**ZrTiPb2O6 (Pmm2): mean nearest-neighbour distance as a function of biaxial strain in the (001) plane**

For ZrTiPb2O6 (Pmm2), the biaxial strain in the (001) plane was sought at which the mean nearest-neighbour distance equalled 2.0407 Å to within 0.0005 Å. The mean nearest-neighbour distance was calculated with SCAN using VASP. Only the settings -1, -0.5, 0, +0.5 and +1 % were accessible to the calculations.

A first calculation was carried out at 0 % and gave 2.0372 Å.

The current value was too low, and because stretching a crystal usually moves its atoms apart, the search turned to the side this implied. At +0.5 % the result was 2.0396 Å.

Although the previous step moved towards the target, it fell short, and a run at +1 % followed. The result was 2.0420 Å.

The search ended without a setting inside the tolerance. Results at the adjacent settings +0.5 % and +1 % bracketed the target of 2.0407 Å, with +0.5 % the closer at 2.0396 Å. Interpolating linearly, the target would have been reached at roughly +0.73 %.

Every run mentioned above appears in the following table, arranged in the order of execution.

| strain (%) | mean nearest-neighbour distance (Å) |
|---|---|
| 0 | 2.0372 |
| 0.5 | 2.0396 |
| 1 | 2.0420 |